## Screening crystals that contain zirconium by minimum direct gap: a guide for beginners

Our question is which of 10 crystals that contain zirconium has a minimum direct gap of 1.2 eV, allowing a tolerance of 0.1 eV. We calculate the minimum direct gap with HSE06 in VASP 6.6.1, one candidate after another. Before we start, it helps to look at what earlier calculations tell us. The following table gives the volume per atom for each candidate.

```
candidate   structure  volume per atom (Å³)
ZrO2           P2_1/c                11.727
ZrTeO          P4/nmm                20.764
ZrHf2TiO8        C2/m                11.930
ZrO2           rutile                12.772
BaZrN2         P4/nmm                18.092
ZrSiS4       I4_1/amd                21.038
MgZrAlIr        F-43m                16.414
ZrTiO4          I-4m2                12.769
Zr2Hf2SeS7         Cm                23.664
MgZrTlIr        F-43m                18.126
```

Earlier work on crystals that contain zirconium shows a trend that helps here, since a larger volume per atom tends to come with a smaller minimum direct gap. Following this trend, we can pick the next candidate more sensibly. We begin with BaZrN2, whose minimum direct gap comes out as 2.1 eV. To bring the value down toward the target, we pick a crystal with a larger volume per atom, namely ZrTeO with 20.764 Å³. It yields 1.6 eV. From a linear estimate based on the last two results, the target lies at a volume per atom of about 22.902 Å³. Among those left, Zr2Hf2SeS7 is nearest (23.664 Å³) and gives 1.1 eV. With this result we have found the crystal we were after, and no further calculations are needed. In total, the search for 1.2 eV took three runs.